# Which of the crystals of space group P-6m2 reaches a wanted volume per atom

Using PBE in VASP 6.6.1, I calculate the volume per atom of 10 crystals of space group P-6m2 one at a time until one gives 24.0 Å³ within 0.4 Å³. For all candidates, the mean atomic mass is known in advance:

```
candidate  mean atomic mass (u)
Lu3Sc2O                   105.1
LiSb7                     107.4
HfTi2Si2                   66.1
NbRu3C                     81.6
LiNbP2                     40.4
ScAlTlAs3                  83.5
MgSi4O8                    20.4
Tl2SnH4                    75.9
ZnAg2S2                    69.0
MgCdF4                     35.5
```

I chose candidates with this in mind: among crystals of space group P-6m2, earlier results show that the volume per atom is mostly larger where the mean atomic mass is higher.

1. I start with ScAlTlAs3, whose volume per atom comes out at 23.4 Å³.
2. Since the value is below the target, I choose Lu3Sc2O, whose mean atomic mass is higher at 105.1 u. Its result is 23.7 Å³.

So this crystal is the one I was looking for, found after two runs.